I wanted to find the strain along [100] under uniaxial stress at which ThGeSe (I4/mmm) has a volume per atom of 24.52 Å³ (tolerance 0.03 Å³), so I ran VASP with r2SCAN at several settings. Of all the settings, only -2.4, -1.2, 0, +1.2 and +2.4 % are open to me for runs.

I began with 0 %, which gave 24.23 Å³. The last result was too low, and since stretching a crystal usually gives it more volume, +2.4 % was the sensible next setting. That run gave 24.51 Å³. This is close enough to 24.52 Å³, and the search ended with that run.